Goal: a band gap of 2.790 eV, with a tolerance of 0.080 eV. Candidates: 11 crystals that contain selenium. Method: RS-DDH in VASP, one crystal per run. Before these calculations, all structures had been relaxed with r2SCAN.

Already at hand is the mean atomic mass of every candidate:

```
candidate            mean atomic mass (u)
MgCdSeS (Pmm2)                       61.9
HfSe2 (Pca2_1)                      112.1
ZnCdHgSe3 (Imm2)                    102.5
MgSe (rock salt)                     51.6
MgCu2SiSe2S2 (Fmm2)                  50.2
MgZn5Se6 (Pmm2)                      68.8
Be2SeS (I-42d)                       32.3
Cd3HgSe4 (P3m1)                     106.7
BeCdSeS (Pmm2)                       58.1
ZnCdSeS (Pmm2)                       72.2
CuBSe2 (I-42d)                       58.1
```

Among crystals that contain selenium, those with a higher mean atomic mass mostly have a smaller band gap, according to earlier results. The choice follows that. A first run on BeCdSeS returns a band gap of 2.614 eV. Too low. A crystal with a lower mean atomic mass comes next: MgSe, at 51.6 u. It gives 2.775 eV. That matches 2.790 eV within the tolerance, so this is the crystal.